At which biaxial strain in the (0001) plane does the mean nearest-neighbour distance of ZnSnO3 (R-3) come to 2.0456 Å, within a tolerance of 0.0006 Å? This is established through calculations with PBEsol using VASP 6.6.1. Results can be obtained at 0, +0.5, +1 and +1.5 %, and at no other settings.

An initial calculation at +1 % yields 2.0416 Å. It is known that stretching a crystal usually moves its atoms apart. As the value at this stage is too low, the search proceeds to +1.5 %, which gives 2.0457 Å. This agrees with the target within the tolerance, so no further calculation is required.